Aim: find which of 11 crystals of space group P4/nmm reaches a minimum direct gap of 6.7 eV, give or take 0.1 eV. Method GLLB-SC, program GPAW, one crystal at a time. Before these calculations I had relaxed all crystal structures with rev-vdW-DF2. I already have the mean atomic mass for each of them:

\begin{tabular}{lr}
\hline
candidate & mean atomic mass (u) \\
\hline
PbO & 111.6 \\
CaSnCl4 & 50.1 \\
BaGeCl4 & 58.6 \\
SrGeCl4 & 50.3 \\
LiHO & 8.0 \\
CdSnO2 & 65.8 \\
TlF & 111.7 \\
BiIO & 117.3 \\
CaPbCl4 & 64.8 \\
PbIF & 117.7 \\
BaSnF4 & 55.3 \\
\hline
\end{tabular}

My choice follows earlier results for crystals of space group P4/nmm, in which a higher mean atomic mass mostly came with a smaller minimum direct gap. Run 1 is CdSnO2, giving 1.9 eV. Too low. I switch to a lower mean atomic mass, choosing LiHO at 8.0 u: 8.2 eV. That is above the target. I move to a higher mean atomic mass and take CaSnCl4 (50.1 u), which gives 5.0 eV. No match found. I made three runs in total. The data so far and the search rule suggest the crystal should have a mean atomic mass from 8.0 u to 50.1 u, but every candidate left untried falls outside that range. The closest was LiHO (8.2 eV).